At which strain along [100] under uniaxial stress does the band gap of InBr (Cmcm) reach 1.484 eV, within 0.009 eV? Calculations with HSE06@PBE in GPAW 26.7.0 answer this. Before these calculations, the structures had been relaxed with rev-vdW-DF2. Only the values -2, -1, 0, +1 and +2 % can be sampled in the calculations.

The starting point is −2 %. It gives 1.562 eV. Run one used the outermost setting, and the value came out too high. The remaining settings are all on one side. The search moved to 0 %. This run gave 1.479 eV.

This is within the tolerance of the target. The search ends here. The runs, interpolated, place an exact 1.484 eV at about −0.12 %.